The thickness of a film with (001) faces at which the minimum direct gap of SiO2 (P4_12_12) reaches 3.480 eV, within 0.020 eV, is determined from calculations with PBE in VASP 6.6.1. Runs can be carried out at 5.3, 7.1, 8.9 and 10.7 Å and at no other settings.

The initial run is performed at 8.9 Å and gives 3.546 eV. As the value is too high and one run gives no indication of the direction to take, the calculation is repeated at 5.3 Å, yielding 3.264 eV. The target lies between the results at 5.3 Å and 8.9 Å, so the next calculation is carried out at 7.1 Å, giving 3.481 eV. Since the deviation from 3.480 eV is within the tolerance, this setting was accepted and the search was terminated after three runs.